For Hf3TiSe7S (single layer), we look for the biaxial strain in its plane that gives a minimum direct gap of 0.26 eV, to within 0.02 eV. Each run is a PBE calculation in CP2K. Before these calculations, the structures were relaxed with a different method, PBEsol. Only the settings 0, +1, +2 and +4 % are open to calculation, and no values in between can be tried.

We begin at 0 % and obtain 0.16 eV. Starting at an end of the range gave a value that was too low. That leaves a single direction to search in, and the next choice is +1 %. It yields 0.25 eV. This is within the tolerance, and the search ends here after two runs.